**The band gap of Ga2TeSe (single layer) as a function of strain along a shortest lattice vector under uniaxial stress**

Using r2SCAN in GPAW 26.7.0, we looked for the strain along a shortest lattice vector under uniaxial stress at which the band gap of Ga2TeSe (single layer) comes to 1.526 eV, allowing a deviation of 0.010 eV. The available runs are restricted to 0, +1.5, +3 and +4.5 %, and intermediate settings were not computed.

At +1.5 %, the starting point, the result is 1.682 eV.

As the result is too high and the direction is not yet known, a second run at +4.5 % followed, giving 1.528 eV.

With this the target of 1.526 eV is met within the tolerance, and the search is complete.